The question here is which of 8 sheets that contain magnesium has an electron affinity of 2.221 eV, within 0.030 eV. I calculated the electron affinity for one candidate at a time with LDA in VASP. The table below lists the mean nearest-neighbour distance of each candidate, taken from earlier calculations.

```
candidate  mean nearest-neighbour distance (Å)
MgBr2                                     2.64
MgCl2                                     2.47
MgPb2O3                                   2.07
MgI2                                      2.88
MgGe2O3                                   1.96
Mg4IBr7                                   2.66
Mg4I5Br3                                  2.74
Mg4I3Br5                                  2.70
```

The choice was guided by earlier results for sheets that contain magnesium, in which a larger mean nearest-neighbour distance mostly came with a larger electron affinity.

A first calculation for MgCl2 gave 2.279 eV. The value was too high. MgPb2O3 has a smaller mean nearest-neighbour distance (2.07 Å) and gave 2.204 eV. That places the crystal within the tolerance, and the search among the candidates ended there.